**Finding the biaxial strain in the (0001) plane that gives WMoTe4 (P-6m2) its target band gap**

The question for WMoTe4 (P-6m2) is at which biaxial strain in the (0001) plane its band gap reaches 0.64 eV, within 0.01 eV. We answer it with LDA calculations in GPAW. All structures used here come from an earlier relaxation with rev-vdW-DF2. The choice is restricted to the settings we can actually run, which are -2.4, -1.6, -0.8 and 0 %.

The first run, at 0 %, gives 0.73 eV. Run one was already at the end of the range, and the value was too high. That leaves one direction to go, so the next run used −1.6 %. Result: 0.65 eV. The search ends here, since this is within the tolerance. Total: two runs.